# Looking through films that contain indium for a target value of surface energy

Using SevenNet with SevenNet-l3i5, candidates among 14 films that contain indium are calculated one by one until one has a surface energy of 1.0 J/m², within 0.1 J/m².

The table below gives the mean nearest-neighbour distance of the candidates as found in earlier calculations.

```
candidate          crystal structure    film  mean nearest-neighbour distance (Å)
InBiO3(100)                     Pnma   6.1 Å                                2.136
AlInSbN(11-20)                  P3m1   7.8 Å                                2.115
Ga5InAs6(10-10)                 P31m  18.2 Å                                2.483
GaIn2SbAs2(11-20)               P3m1   6.6 Å                                2.594
Al2InAsN2(11-20)                P3m1   8.7 Å                                2.008
Hf2In2O7(010)                   C2/m  13.5 Å                                2.001
InAlSb2(11-20)                  P3m1   8.9 Å                                2.718
LaInCu2O4(010)                  C2/m   3.6 Å                                1.897
In3Sb2As(11-20)                 P3m1   4.5 Å                                2.757
Sc3In2N5(100)                   C2/m  18.4 Å                                2.207
GaIn2As3(100)                   Imm2   6.3 Å                                2.546
ScAl2InO6(001)                P2_1/c   5.1 Å                                1.870
LiInO2(001)                 I4_1/amd   7.0 Å                                2.190
Ga2InSb2As(11-20)               P3m1   4.4 Å                                2.580
```

For films that contain indium, earlier results link a larger mean nearest-neighbour distance with a lower surface energy in most cases. Candidates are picked with this in mind.

The first calculation, for AlInSbN(11-20), gives 0.2 J/m².

To bring the value up, ScAl2InO6(001) is chosen (mean nearest-neighbour distance 1.870 Å, smaller). Result: 0.9 J/m².

This is the crystal that was looked for, so the search stops here.